# Matching a set effective hole mass for ScInN2 (Pmn2_1) by varying the strain along [001] under uniaxial stress

The effective hole mass of ScInN2 (Pmn2_1) is calculated at several values of strain along [001] under uniaxial stress with PBEsol in the unnamed plane-wave code, until it reaches 1.016 mₑ to within 0.004 mₑ. Runs can be carried out at 0, +0.8, +1.6 and +2.4 %, and nowhere in between.

The first run, at +1.6 %, gives 1.031 mₑ.

The value is above the target. One run alone does not indicate the direction, so a second is made at +0.8 %, giving 1.077 mₑ.

The change was in the wrong direction. At +2.4 %, on the opposite side, the result is 1.016 mₑ.

As this is within the tolerance around the target, the search ends.